This memo describes a search for the biaxial strain in the (100) plane at which SiGe3 (C2/m) has a maximum zone-centre phonon frequency without LO shift of 450.2 cm⁻¹, within 2.0 cm⁻¹. Each run is a calculation with PBEsol in GPAW 26.7.0. Runs are possible at -1.6, -0.8, 0, +0.8 and +1.6 % and at no other setting.

At -1.6 %, the first calculation gives 469.7 cm⁻¹.

The starting setting sat at the edge of what is available, and the value it produced is too high. That leaves only settings on one side. Running -0.8 % next gives 460.5 cm⁻¹.

A straight line through the last two runs reaches the target at about +0.10 %. The nearest available setting is 0 %, which gives 451.2 cm⁻¹.

This is within the tolerance, so the search ends here after three runs.